Using VASP with LAK, the mean nearest-neighbour distance is calculated for one candidate at a time, to find which of 12 crystals of two elements has a value of 2.00 Å, within 0.05 Å.

Each candidate's mean atomic mass is known in advance and appears in the table below.

| candidate | mean atomic mass (u) |
|---|---|
| TaSi (Cmmm) | 105 |
| TaO2 (rutile) | 71 |
| Al2Ir (P-62m) | 82 |
| SrSe (rock salt) | 83 |
| MgO2 (Pa-3) | 19 |
| SiGe2 (C2/m) | 58 |
| W2C (P-31m) | 127 |
| TiRh (CsCl type) | 75 |
| Pt3Sn (Cu3Au type) | 176 |
| Ti3Ir (Pm-3n) | 84 |
| TcN (Pm-3m) | 56 |
| LiBi (P4/mmm) | 108 |

The choice of candidates was guided by a trend seen in earlier results for crystals of two elements: those with a higher mean atomic mass mostly have a larger mean nearest-neighbour distance.

Al2Ir is calculated first, with a result of 2.57 Å. The result lies above the target, so MgO2 is tried next, as its mean atomic mass is lower (19 u). It gives 1.70 Å. A straight line through the two latest results points to a mean atomic mass near 41 u. The remaining candidate closest to this is TcN (56 u). The calculation yields 2.03 Å. This matches the target of 2.00 Å within the tolerance, so the search among the crystals ends here.